# Finding the shear strain between [001] and [100] that gives Zr2FeB2 (P4/mbm) a chosen mean nearest-neighbour distance

This section looks for the shear strain between [001] and [100] at which the mean nearest-neighbour distance of Zr2FeB2 (P4/mbm) comes to 2.217 Å (to within 0.001 Å). The calculations use PBE in VASP. The choice of settings is limited to 0, +1.2, +2.4 and +3.6 %, and no further values can be calculated.

The search starts at 0 %. The result there is 2.223 Å. With the first setting already at the limit of the range and its result too high, every remaining candidate lies on one side. Next in line is +1.2 %, with a result of 2.218 Å. The result falls within the tolerance, so no further runs are needed. In all, two runs were made.